The task was to find the biaxial strain in the (001) plane at which the band gap of MgAlGaO4 (Imma) reached 5.844 eV, within 0.030 eV. This was answered with calculations using HSE06@PBE in GPAW. The geometries came from an earlier relaxation with PBEsol. Only the settings -1.5, 0, +1.5 and +3 % were accessible to the calculations.

Starting at +1.5 %, the calculation returned 5.518 eV.

The value was below the target. Since a single run gave no direction, we tried +3 % next, which gave 5.353 eV.

Drawing a straight line through the last two results gave about -1.5 % for the target. The run at -1.5 %, the nearest possible setting, gave 5.858 eV.

That result was close enough to 5.844 eV, so the search stopped after three runs.